The aim is to find the pressure at which the mean nearest-neighbour distance of ZrTaCu2 (P4mm) reaches 2.669 Å, to within 0.001 Å. The mean nearest-neighbour distance is calculated with PBEsol in Quantum ESPRESSO 7.5. Calculations are available only at the following settings: 0, 2, 4 and 6 GPa.

A first calculation at 0 GPa gives 2.686 Å. As the result to date is too high, and because pressure usually brings the atoms closer together, the search moves to 4 GPa. This gives 2.668 Å. The result agrees with the target of 2.669 Å within the tolerance, so the search stops here.